How to tune the volume per atom of WP2 (Cmc2_1) through the biaxial strain in the (100) plane

At which biaxial strain in the (100) plane does the volume per atom of WP2 (Cmc2_1) reach 15.11 Å³? We allow a tolerance of 0.02 Å³ and find the answer with PBE calculations in VASP 6.6.1. It helps to know from the start that runs are possible only at -1, -0.5, 0, +0.5 and +1 % and at no setting in between.

The first run, at 0 %, gives 14.91 Å³. Let us use what we know from physics. The current value is too low, and stretching a crystal usually gives it more volume. That points us toward +0.5 %, and the calculation gives 15.01 Å³. A straight line through the last two runs reaches the target at about +1.00 %. The nearest setting available is +1 %, and it gives 15.11 Å³. This is within the tolerance, so we stop. In total the search needed three runs.